Finding the pressure that gives Co4Si3Ge (R3) a chosen mean nearest-neighbour distance

For Co4Si3Ge (R3), we look for the pressure at which the mean nearest-neighbour distance equals 2.3009 Å within 0.0020 Å. Each run uses r2SCAN in VASP. Our calculations admit no settings other than 0, 4, 8 and 16 GPa.

The search opens with a run at 0 GPa. It yields 2.3105 Å.

The value so far is too high. Since pressure usually brings the atoms closer together, the next run moves to 4 GPa, which gives 2.3007 Å.

Here the result reaches the target of 2.3009 Å within the tolerance, and the search ends.

Interpolation places the setting for exactly 2.3009 Å at about 3.92 GPa.